# Which of the crystals that contain cobalt has the wanted quasiparticle mass enhancement

Here I look among 11 crystals that contain cobalt for one with a quasiparticle mass enhancement of 1.40 within 0.05, calculating each candidate in turn with PBEsol+DMFT in w2dynamics 1.1.5 on the bands of Quantum ESPRESSO 7.5. The structures used here had already been relaxed with r2SCAN. DMFT describes the paramagnet at 600 K. Earlier calculations give the maximum lasting d-shell moment of each candidate, as listed below.

| candidate | structure | max. lasting moment of a d shell (μB) |
|---|---|---|
| CoNi2RuSi8 | R-3m | 0.0 |
| Co3Ni3Ir | R3m | 1.0 |
| NbCo2Pt | Heusler | 0.7 |
| CoGe | P2_13 | 0.1 |
| Al4CoCu | C2/m | 0.1 |
| Al3Co2Ag | P4/mmm | 0.2 |
| CoNi3Cu4 | R3m | 1.0 |
| Co2Ni5Pt | I4/mmm | 1.4 |
| Co3InN | Pm-3m | 0.6 |
| Al2CoNi | Heusler | 0.3 |
| Al3Co | P6_3/mmc | 0.0 |

Earlier results for crystals that contain cobalt show that those with a larger maximum lasting d-shell moment mostly have a larger quasiparticle mass enhancement. I use this to choose the next candidate.

The first candidate is Al4CoCu. Its quasiparticle mass enhancement is 1.13. To bring the value up I need a larger maximum lasting d-shell moment, so I calculate Al3Co2Ag (0.2 μB) and find 1.37. This is the crystal I was looking for, found after two runs.